### Crystals of space group P-43m screened for a given elastic constant C12

This search went through 10 crystals of space group P-43m to find one with an elastic constant C12 of 37.76 GPa, within 3.00 GPa, with the elastic constant C12 obtained for each candidate in turn from PBEsol calculations in GPAW. The formation energy of each candidate was already known from earlier calculations and is listed below.

| candidate | formation energy (eV/atom) |
|---|---|
| Li3GaPbTe4 | -0.470 |
| Ge3C5 | 0.679 |
| CdHg3Te4 | -0.221 |
| NaAg3I4 | -0.591 |
| Ge5C3 | 0.597 |
| Si5C3 | 0.171 |
| Sn5C3 | 0.943 |
| TiSi3Ge4 | 0.249 |
| NbAg3S4 | -0.483 |
| Zn3CdTe4 | -0.388 |

Previous results for crystals of space group P-43m pointed to a higher elastic constant C12 in those with a higher formation energy, and this served as the guide for the search. The calculation for the first candidate, TiSi3Ge4, gave 61.55 GPa. Since the value was too high, the next candidate had a lower formation energy. This was CdHg3Te4, with a formation energy of -0.221 eV/atom, and it gave 36.75 GPa. With 36.75 GPa, CdHg3Te4 met the target, and the search ended after two runs.